# Matching a desired elastic constant C11 within a set of crystals of space group P3m1 that contain nitrogen

Which of 15 crystals of space group P3m1 that contain nitrogen reaches an elastic constant C11 of 222 GPa, within 20 GPa? To answer this, I computed the elastic constant C11 of one candidate at a time with PET-MAD-S 1.6 in UPET.

Table 1 lists the formation energy of each candidate, taken from earlier calculations.

| candidate | formation energy (eV/atom) |
|---|---|
| Al3SbPN | -0.38 |
| Li2CuN | -0.25 |
| Nb2Mo2CN3 | -0.70 |
| AlGaIn4N6 | -0.38 |
| ScAlIn2N4 | -0.87 |
| TaNb2VN4 | -1.34 |
| Hf2NbC2N | -1.24 |
| GaBSbN | 0.04 |
| Ta2W2MoN5 | -0.67 |
| Ti2VCN2 | -1.49 |
| TaNbN2 | -0.93 |
| Ga3P2N | -0.34 |
| Nb2WCN2 | -0.89 |
| Y2ScAlGa4N8 | -1.06 |
| VW2CN2 | -0.53 |

I chose candidates using a trend seen in earlier results for crystals of space group P3m1 that contain nitrogen: those with a higher formation energy mostly have a lower elastic constant C11.

The search opened with Ta2W2MoN5, which yielded 484 GPa. That is too high. Moving to a higher formation energy, I calculated GaBSbN, whose formation energy is 0.04 eV/atom, and found 215 GPa. This crystal is therefore the one I was looking for.